Which biaxial strain in the (0001) plane gives Al2GaN3 (P3m1) a density of 4.202 g/cm³, within 0.005 g/cm³? Calculations with PBE, carried out in VASP, settle this. No settings other than -0.5, 0, +0.5 and +1 % can be run.

A first run at 0 % gives 4.167 g/cm³. Because stretching a crystal usually lowers its density, the search can respond to a value that is too low in a definite way. It continues with −0.5 %. That run gives 4.199 g/cm³. This lies within the tolerance of the target, and the search ends.